Adjustment of shear strain between [010] and [100] to reach a prescribed minimum direct gap for BaTiO3 (Amm2)

The shear strain between [010] and [100] at which the minimum direct gap of BaTiO3 (Amm2) reaches 2.39 eV within 0.01 eV is sought. It is determined by PBEsol calculations with the unnamed plane-wave code. Calculations can be carried out only at 0, +1.5, +3 and +4.5 %.

The calculation at +4.5 % yields 2.33 eV. The opening run at the outermost setting gave too low a value. The search was accordingly continued on the only side left, with +3 %, for which 2.39 eV was obtained. This result lies within the tolerance of the target value, so no further runs were made.